# Matching a target formation energy within crystals of space group P1

I looked for a crystal among 12 crystals of space group P1 whose formation energy is -2.0885 eV/atom, allowing 0.0800 eV/atom either way, using PBE in GPAW on one candidate at a time.

I already have the mean atomic mass for all candidates, as follows.

| candidate | mean atomic mass (u) |
|---|---|
| Cs2Ga2TeS3 | 78.6 |
| Ga4SeS5 | 51.8 |
| GeSnSb4Se8 | 93.6 |
| SiGeSnO6 | 35.0 |
| NbWMo2Si4Ge4 | 72.6 |
| AlGaIn2Se3S3 | 65.9 |
| SiGe2SnO8 | 35.0 |
| AlInP6O18 | 23.7 |
| AlIn4SbAs4 | 90.8 |
| Si6GeSn | 45.0 |
| Zr2HfTiO8 | 44.7 |
| Ga4Se3S3 | 61.2 |

Among crystals of space group P1, a higher mean atomic mass has mostly gone with a higher formation energy in earlier results, so I let that guide which candidate to try.

Starting with NbWMo2Si4Ge4, I obtain a formation energy of -0.2648 eV/atom. To bring the value down I go to a lower mean atomic mass: SiGeSnO6 at 35.0 u gives -1.8586 eV/atom. That is too high, so I take a crystal with a lower mean atomic mass: AlInP6O18, with 23.7 u. It gives -2.1169 eV/atom. The result is close enough to -2.0885 eV/atom, which makes this the crystal I was after.